### Finding the biaxial strain in the (0001) plane at which Ta2C (CdI2 type) reaches a target mean nearest-neighbour distance

We sought the biaxial strain in the (0001) plane at which the mean nearest-neighbour distance of Ta2C (CdI2 type) reaches 2.200 Å, within 0.001 Å, using SevenNet-0 calculations in SevenNet 0.13.0. Only the settings -2, -1, 0, +1 and +2 % are accessible in the present set of runs.

A first calculation at +2 % results in 2.206 Å.

At this stage the result was too high. It is known that stretching a crystal usually moves its atoms apart, so +1 % was chosen next, giving 2.200 Å. No further settings were tried, as this value falls within the tolerance. The search thus required two runs.